We search 12 crystals that contain iodine for an effective hole mass of 0.25 mₑ, allowing 0.06 mₑ. The effective hole mass of each candidate is computed separately with optB88-vdW in CP2K 2026.2.

For each candidate, the band gap is known from earlier calculations and is shown below.

| candidate | band gap (eV) |
|---|---|
| Rb4I3Br (Pm-3m) | 3.837 |
| CsSnICl2 (P4/mmm) | 0.646 |
| YAgI2F2 (R3m) | 0.638 |
| ScPbAsI2 (P-6m2) | 0.759 |
| ZrIN (R-3m) | 0.724 |
| Rb4IBr3 (Pm-3m) | 3.982 |
| Pb3I5Br (P3m1) | 2.127 |
| Na2SnPbI6 (P4/m) | 1.244 |
| CsI (CsCl type) | 3.703 |
| Ge3I4Br2 (P-3m1) | 1.018 |
| Tl2SnPbI6 (P4/m) | 1.189 |
| CsSnI2Cl (P4/mmm) | 0.599 |

For crystals that contain iodine, earlier results link a larger band gap to a larger effective hole mass in most cases. Candidates are picked with this in mind. The first result, for Rb4I3Br, is 1.12 mₑ. Too high. The next choice is Na2SnPbI6, whose band gap of 1.244 eV is smaller, and its result is 0.20 mₑ. The result is close enough to 0.25 mₑ, and this crystal completes the search.